# Finding the biaxial strain in the (010) plane that gives Pt3TeSe5 (Cm) the mean nearest-neighbour distance we want

For Pt3TeSe5 (Cm), we look for the biaxial strain in the (010) plane that brings the mean nearest-neighbour distance to 2.530 Å, within 0.001 Å. Each run uses PBE+D3(BJ) in VASP. The runs are limited to -1.6, -0.8, 0, +0.8 and +1.6 %, and nothing in between.

Running first at 0 %, we get 2.544 Å. Right now we are too high. Here the physics helps: stretching a crystal usually moves its atoms apart. That points us to -0.8 %, which gives 2.538 Å. Fitting a straight line to the last two results, we land at roughly -1.87 %. The closest setting is -1.6 %, and there we get 2.530 Å. We now hit 2.530 Å within the tolerance, which finishes the search after three runs.